# Selecting from zinc-doped crystals that contain nitrogen by substitution energy

The target is a substitution energy of 3.790 eV, with a tolerance of 0.200 eV, among 13 zinc-doped crystals that contain nitrogen. Each candidate is calculated in turn with PBEsol in VASP.

Listed below is the distance to the site's neighbours of the candidates, as found in earlier calculations.

| candidate | crystal structure | defect | mean distance to neighbours (Å) |
|---|---|---|---|
| InAlN2 | R3m | Zn-doped, cell of 28 atoms | 2.01 |
| AlN | wurtzite | Zn-doped, cell of 48 atoms | 2.01 |
| AlGa2As2N | Imm2 | Zn-doped, cell of 30 atoms | 2.36 |
| Sc3AlN | Pm-3m | Zn-doped, cell of 35 atoms | 3.08 |
| GaAl3N4 | P-43m | Zn-doped, cell of 32 atoms | 2.00 |
| Al3B5N8 | Cm | Zn-doped, cell of 32 atoms | 1.90 |
| Mg2SiSnN4 | I-4 | Zn-doped, cell of 32 atoms | 2.05 |
| AlGa2In3N6 | P3m1 | Zn-doped, cell of 36 atoms | 1.99 |
| Sc2InN3 | Amm2 | Zn-doped, cell of 24 atoms | 2.15 |
| Sc3InN4 | R-3m | Zn-doped, cell of 32 atoms | 2.29 |
| Zr2InN | P6_3/mmc | Zn-doped, cell of 32 atoms | 3.16 |
| Sc2AlN3 | P-3m1 | Zn-doped, cell of 24 atoms | 2.19 |
| Al3GaB2N6 | Cm | Zn-doped, cell of 36 atoms | 1.96 |

Within zinc-doped crystals that contain nitrogen, earlier results point to a lower substitution energy for those with a larger distance to the site's neighbours, in most cases. This serves as a guide in the search.

A first calculation for Zn-doped AlN yields a substitution energy of 4.644 eV. Since the value is above the target, a candidate with a larger distance to the site's neighbours is chosen: Zn-doped Sc2AlN3, at 2.19 Å. Its result is 3.874 eV. The search ends here, since this crystal meets the target of 3.790 eV.